**Which of the crystals of space group I-42m that contain selenium has the desired volume per atom?**

The task is to find, among 9 crystals of space group I-42m that contain selenium, a crystal with a volume per atom of 27.358 Å³, give or take 0.200 Å³. Calculations with PBEsol, carried out in VASP, are made for one candidate after another.

Each candidate's mean atomic mass, known beforehand, appears in the table that follows.

```
candidate   mean atomic mass (u)
ZnCu2SiSe4                 67.06
ZrZnAg2Se4                 86.03
Mg2AlCuSe4                 56.88
CdAu2SnSe4                117.62
CdAg2SnSe4                 95.34
NbCu3Se4                   74.93
Cs2GaInSe4                 95.78
K2GaInSe4                  72.33
CdCu2SnSe4                 84.26
```

Earlier results for crystals of space group I-42m that contain selenium show that those with a higher mean atomic mass mostly have a larger volume per atom as well. This trend guides the choice of which candidate to try next. We start with Cs2GaInSe4, for which the calculation gives 31.285 Å³. Being above the target, the result points toward a lower mean atomic mass, so we calculate NbCu3Se4 (74.93 u) and find 21.231 Å³. A linear estimate from the last two results places the target at a mean atomic mass of roughly 87.64 u. Among those left, ZrZnAg2Se4, with 86.03 u, is nearest, and its result is 25.508 Å³. The linear estimate based on the two most recent results is a mean atomic mass of about 90.83 u. CdAg2SnSe4 comes closest among the remaining crystals, at 95.34 u, and gives 27.243 Å³. This crystal is therefore the one the search was looking for.